Picking a crystal by its band gap among crystals of space group R3

Out of 12 crystals of space group R3, we want the one with a band gap of 1.847 eV, within 0.200 eV. Candidates are calculated in turn with WC, using SIESTA 5.4.2. Earlier calculations give the volume per atom of each candidate. The table below lists them.

| candidate | volume per atom (Å³) |
|---|---|
| RbLiNb2O6 | 16.2 |
| NaLiTa2O6 | 12.0 |
| ScAl2BiO6 | 10.4 |
| TaNbAg2O6 | 12.0 |
| Al3GaSe6 | 20.9 |
| Zn4CdCoO6 | 12.3 |
| Al3GaO6 | 9.0 |
| Al3GaS6 | 17.7 |
| ScIn3O6 | 12.7 |
| Y2ScAlO6 | 12.0 |
| Sc2AlGaO6 | 10.3 |
| Ag6AsPO6 | 13.6 |

The choice follows a trend seen for crystals of space group R3. Earlier results show that a larger volume per atom mostly comes with a smaller band gap. Starting with RbLiNb2O6, we get 3.858 eV. Too high, which points to a larger volume per atom. Al3GaSe6, at 20.9 Å³, gives 0.602 eV. A linear estimate through the last two points suggests a volume per atom near 19.1 Å³. Al3GaS6, with 17.7 Å³, is the nearest candidate left, and it gives 1.798 eV. So this crystal is the one we were looking for.